The question here is what biaxial strain in the (001) plane brings the minimum direct gap of Al2S3 (Cc) to 4.576 eV, within 0.010 eV. Runs with PBE0@PBE in GPAW are used to find it. The crystal structures had been relaxed with PBEsol before these calculations were made. Calculations exist at -4.5, -3, -1.5 and 0 %. Settings in between were not run.

At 0 %, the first calculation gives 4.772 eV. The search started at one end of the available settings. That first value is too high, so the remaining candidates all lie on one side, and -1.5 % comes next. Its result is 4.717 eV. Drawing a straight line through the last two results puts the target near -5.3 %. The closest setting that can be used is -4.5 %, and it gives 4.576 eV. This is within the tolerance, and the search ends after three runs.